# Finding the biaxial strain in the (001) plane that gives LaH2 (fluorite) the strain normal to the plane we want

Our goal here is a strain normal to the plane of -1.0 % for LaH2 (fluorite), within 0.1 %. We vary the biaxial strain in the (001) plane and calculate each setting with PBE in SIESTA. The runs are limited to -1, -0.5, +0.5 and +1 %, and nothing in between.

The first run, at -1 %, gives 1.1 %. Right now we are too high. Here the physics helps: a crystal that is stretched in a plane usually gets thinner across it. That points us to -0.5 %, which gives 0.5 %.

The last step helps but doesn't reach the target, so we continue to +1 %. That gives -1.1 %. We now hit -1.0 % within the tolerance, which finishes the search after three runs.